The task is to find the biaxial strain in the (0001) plane at which NaCNO (R3m) has a maximum zone-centre phonon frequency without LO shift of 2265.6 cm⁻¹, within 0.8 cm⁻¹. The runs use PBEsol in VASP 6.6.1. Only the following settings are available: -1.5, -0.75, 0, +0.75 and +1.5 %.

At -0.75 %, the first run gives 2272.0 cm⁻¹. Too high. A single run cannot tell which way to go. The next run is at -1.5 %: 2276.1 cm⁻¹. By a linear estimate the target lies near +0.42 %. The nearest setting available is +0.75 %. Result: 2264.0 cm⁻¹. Between -0.75 % and +0.75 % the value crosses the target. The run at 0 % gives 2267.8 cm⁻¹. The target of 2265.6 cm⁻¹ sits between two neighbouring settings, 0 % and +0.75 %. Neither result is within the tolerance. The best available choice is +0.75 %, which gives 2264.0 cm⁻¹. A linear estimate places the target at about +0.43 %.